Our task is to find the share of Te replaced by Se that brings the density of ZnCd3Te4 (Amm2) to 5.684 g/cm³, within 0.007 g/cm³. Each trial is a calculation with r2SCAN, run in GPAW. Only a fixed set of settings can be run: 0, 25, 50, 75 and 100 %.

We start at 75 %. The result is 5.571 g/cm³. Too low. Since one run gives no direction, the next run is at 50 %, and it yields 5.626 g/cm³. From the last two points, a straight line predicts the target at roughly 24 %. At 25 %, the nearest available setting, we get 5.671 g/cm³. Still short of the target, we push on in the same direction. At 0 % the value is 5.704 g/cm³. We have now tried 0 % and 25 %, which sit next to each other among the settings. Their results lie on either side of 5.684 g/cm³, but neither is close enough. The best we can report is 25 %, with 5.671 g/cm³. A straight line between the two points meets the target at roughly 15 %.